### NaI (rock salt): the pressure required for a given maximum zone-centre phonon frequency without LO shift

Calculations with PBEsol in VASP were used to find the pressure at which NaI (rock salt) has a maximum zone-centre phonon frequency without LO shift of 152.05 cm⁻¹, within 2.00 cm⁻¹. The answer has to be looked for among 0, 0.5, 1, 1.5 and 2 GPa, since runs are possible at these settings only.

A value of 120.51 cm⁻¹ was obtained from the first run, at 0 GPa. Since the first run already used an extreme setting and its value came out too low, the search could only continue in one direction. The next run was made at 1 GPa, which gave 138.78 cm⁻¹. A straight line through the last two results gives about 1.73 GPa for the target. The nearest available setting is 1.5 GPa, which gave 145.85 cm⁻¹. A straight line through the last two runs reaches the target at about 1.94 GPa. The nearest available setting, 2 GPa, was run next and gave 151.70 cm⁻¹. This agrees with the target of 152.05 cm⁻¹ within the tolerance. In total, four runs were made.